The question was which of 15 antimony-doped crystals had a change in volume per atom of 1.51 %, within 0.20 %. We calculated the change in volume per atom one candidate at a time, with LDA in SIESTA.

Earlier calculations had already given us the distance to the site's neighbours of all the candidates. They are listed here.

| candidate | crystal structure | defect | mean distance to neighbours (Å) |
|---|---|---|---|
| W2Te3Se | P3m1 | Sb-doped, cell of 24 atoms | 2.7589 |
| HfNbS4 | P2/m | Sb-doped, cell of 24 atoms | 2.6236 |
| Mg4TeSe3 | P-43m | Sb-doped, cell of 32 atoms | 2.7683 |
| SnO2 | Cmmm | Sb-doped, +1% biaxial strain in the (110) plane, cell of 24 atoms | 2.0666 |
| AlAgTe2 | R-3m | Sb-doped, cell of 28 atoms | 2.8138 |
| GeSn3O8 | Immm | Sb-doped, cell of 24 atoms | 2.0611 |
| Mo2Te3S | P3m1 | Sb-doped, cell of 24 atoms | 2.7176 |
| CaMg2Bi2 | P-3m1 | Sb-doped, cell of 30 atoms | 3.0130 |
| WMoTeSe3 | P3m1 | Sb-doped, cell of 24 atoms | 2.6980 |
| InAs | zinc blende | Sb-doped, cell of 32 atoms | 2.7669 |
| Sn3Te2Se | P-3m1 | Sb-doped, cell of 24 atoms | 3.0181 |
| Li2HfPbSe4 | Pmm2 | Sb-doped, cell of 32 atoms | 2.7297 |
| Zn3TeSeS | P3m1 | Sb-doped, cell of 24 atoms | 2.5314 |
| VW2MoS8 | Pmm2 | Sb-doped, cell of 24 atoms | 2.5516 |
| Cd3TeSeS | P3m1 | Sb-doped, −1.5% biaxial strain in the (0001) plane, cell of 24 atoms | 2.7095 |

Among antimony-doped crystals, earlier results showed a larger distance to the site's neighbours mostly going with a smaller change in volume per atom, and that guided which candidate we picked.

The first candidate was Sb-doped Zn3TeSeS, and its change in volume per atom came out as 1.75 %. That was too high, so the next crystal had a larger distance to the site's neighbours. It was Sb-doped HfNbS4, with 2.6236 Å, and it gave 4.20 %. Against the rule, Sb-doped HfNbS4 ended up further from the target, a reminder that distance to the site's neighbours was not everything. We carried on. To bring the value down, the next pick had a larger distance to the site's neighbours. It was Sb-doped Sn3Te2Se, whose distance to the site's neighbours was 3.0181 Å, and the result was 0.45 %. A straight line through the last two results put the target at a distance to the site's neighbours of about 2.9066 Å. Of the crystals left, Sb-doped AlAgTe2 came nearest, with 2.8138 Å, and it gave −0.26 %. The result for Sb-doped AlAgTe2 moved away from the target, against the rule of thumb, so distance to the site's neighbours was not all that mattered. We went on with the search. To bring the value up, the next pick had a smaller distance to the site's neighbours. It was Sb-doped WMoTeSe3, whose distance to the site's neighbours was 2.6980 Å, and the result was 4.17 %. We drew a straight line through the last two points, which hit the target at a distance to the site's neighbours of about 2.7675 Å. The closest remaining candidate was Sb-doped InAs (2.7669 Å), and it came out at 1.44 %. This was the crystal we wanted, so we stopped there.